At which strain along [100] under uniaxial stress does the band gap of W4Te7Se (Pm) reach 0.720 eV, within 0.005 eV? rev-vdW-DF2 calculations in VASP answer this. Calculations are available only at the following settings: 0, +0.8, +1.6 and +2.4 %.

At +2.4 %, the first run yields 0.682 eV. A value that is too low at an extreme setting leaves one direction open. The search moves to +0.8 %, which gives 0.747 eV. A linear estimate from the last two runs points to about +1.46 %. The closest setting available is +1.6 %, which gives 0.717 eV. The target of 0.720 eV is thus met within the tolerance, and the search stops here.